We're searching for the biaxial strain in the (100) plane that gives W4TeSe6S (Cm) a volume per atom of 20.1 Å³, plus or minus 0.1 Å³, by running r2SCAN+D3(BJ) in VASP at several settings. We can only run the calculation at a fixed set of settings, namely -2.25, -1.5, -0.75 and 0 %.

Starting at 0 %, the result is 20.8 Å³. The current value is too high. It is known that stretching a crystal usually gives it more volume. Following that, the next setting is -1.5 %, with a result of 20.4 Å³. A straight line through the last two results hits the target at roughly -2.62 %. The nearest setting to that is -2.25 %, which gives 20.1 Å³. Since this is within the tolerance of the target value, there is no need for another run.